### Finding the strain along [010] under uniaxial stress that gives Si3C2 (Cm) a chosen transverse strain

At what strain along [010] under uniaxial stress does the transverse strain of Si3C2 (Cm) reach -0.155 %, within 0.020 %? We answer this with calculations using PBE in GPAW. Only the following settings are available for runs: -1.6, -0.8, +0.8 and +1.6 %.

At -0.8 %, the starting point, the result is 0.094 %. Here a crystal that is stretched in one direction usually shrinks across it. With the value so far too high, that places the next run at +0.8 %, and the result there is -0.096 %. A straight line through the last two runs reaches the target at about +1.30 %. The nearest available setting is +1.6 %, which gives -0.192 %. We are left with two neighbouring settings, +0.8 % and +1.6 %, whose results bracket the target of -0.155 % without either falling within the tolerance. The closer result belongs to +1.6 %: -0.192 %. A straight line through both results meets the target at about +1.29 %.